**Finding the biaxial strain in the (11-20) plane that gives AlInSbP (P3m1) a chosen mean nearest-neighbour distance**

We vary the biaxial strain in the (11-20) plane for AlInSbP (P3m1). The goal is a mean nearest-neighbour distance of 2.564 Å, within 0.003 Å. The calculations use PBE in VASP. Only a fixed set of settings is available. These are -3, -2, -1 and 0 %.

A first run at -3 % gives 2.532 Å. So far the result is too low. Since stretching a crystal usually moves its atoms apart, we move to -2 %. The result is 2.547 Å. By a straight line through the last two points, the target lies at about -0.9 %. We run at -1 %, the nearest setting. This gives 2.565 Å. The tolerance is met. The search took three runs in total.